To find a Debye temperature of 324.79 K, within 10.00 K, among 12 crystals of space group P4/mmm, we evaluate the candidates one at a time with PBEsol in VASP. Each candidate's mean atomic mass is known in advance, as the following table shows.

\begin{tabular}{lr}
\hline
candidate & mean atomic mass (u) \\
\hline
InNiAu2 & 141.9 \\
LiScPd2 & 66.2 \\
Al3Ag & 47.2 \\
SrHf2SnO6 & 65.9 \\
MnSn2 & 97.5 \\
Lu2ScAlO6 & 51.8 \\
ScH2F & 16.5 \\
PdRh & 104.7 \\
Sr2SeS & 71.6 \\
LuTiH4 & 37.8 \\
GePbSe2 & 109.4 \\
TiRu6Mo & 93.8 \\
\hline
\end{tabular}

The choice follows a trend from earlier results for crystals of space group P4/mmm: those with a higher mean atomic mass mostly have a lower Debye temperature. For the first candidate, ScH2F, the calculation gives 514.90 K. Since the value is too high, the search moves to Sr2SeS, whose mean atomic mass is higher at 71.6 u. Its result is 297.28 K. The linear estimate from the two latest results points to a mean atomic mass near 64.6 u. The closest remaining candidate is SrHf2SnO6, at 65.9 u, which yields 476.22 K. The value lies above the target, and LiScPd2, with a higher mean atomic mass of 66.2 u, comes next. The calculation yields 329.82 K. With this result, the search has found the crystal it looks for.